Which of 14 crystals of four elements has a minimum direct gap of 1.21 eV, within 0.10 eV? We answer this one candidate at a time. Each calculation uses WC in SIESTA. The mean nearest-neighbour distance of every candidate is known from earlier calculations. It is shown below.

\begin{tabular}{lrr}
\hline
candidate & structure & mean nearest-neighbour distance (Å) \\
\hline
Rb2KScF6 & Fm-3m & 2.29 \\
Ba2TaBiO6 & C2/m & 2.17 \\
KNaNb2O6 & R3 & 2.07 \\
Sr2HfSnO6 & P4/mmm & 2.21 \\
Cs2GeSnBr6 & P4/m & 2.98 \\
Pb4TeSe2S & Pmm2 & 3.03 \\
TaNbAl2O8 & Cm & 1.87 \\
ZrHf2SiO8 & Pmm2 & 1.99 \\
Sr2ZrPbO6 & Fm-3m & 2.24 \\
AlGa3As3P & Cm & 2.43 \\
Mg2Zn3CdSe6 & P3m1 & 2.51 \\
InCdS2Cl & P2/m & 2.57 \\
Li2NbBiO6 & R-3 & 1.98 \\
Y6ZnSiN8 & Pm & 2.12 \\
\hline
\end{tabular}

For crystals of four elements, mean nearest-neighbour distances and minimum direct gaps mostly move in opposite directions in earlier results. So a larger mean nearest-neighbour distance points to a smaller minimum direct gap. The choice follows this rule. We start with Sr2ZrPbO6. The result is 2.34 eV. The result lies above the target. So we move to a larger mean nearest-neighbour distance. Mg2Zn3CdSe6, with 2.51 Å, gives 1.16 eV. This matches the target of 1.21 eV. The crystal sought is found after two runs.